This section finds the biaxial strain in its plane giving BiSbTeSe2 (single layer) an electron affinity of 4.513 eV, within 0.030 eV, using r2SCAN calculations in VASP 6.6.1. Runs exist for -2, -1, 0, +1 and +2 % only. Other settings are not covered.

The search starts at -2 %, which gives 4.442 eV.

After the first run, at a boundary setting, the value fell short of the target. The search continues on the one remaining side with 0 %, which yields 4.730 eV.

The target lies between the results at -2 % and 0 %. The next run, at -1 %, gives 4.587 eV.

The target 4.513 eV is bracketed but not met. The results for -2 % and -1 %, two neighbouring settings, both miss the tolerance. -2 % is the closer of the two, with 4.442 eV. A linear fit through both results meets 4.513 eV at about -1.5 %.

The runs described above are listed below in the order in which they were made.

\begin{tabular}{lr}
\hline
strain (\%) & electron affinity (eV) \\
\hline
-2 & 4.442 \\
0 & 4.730 \\
-1 & 4.587 \\
\hline
\end{tabular}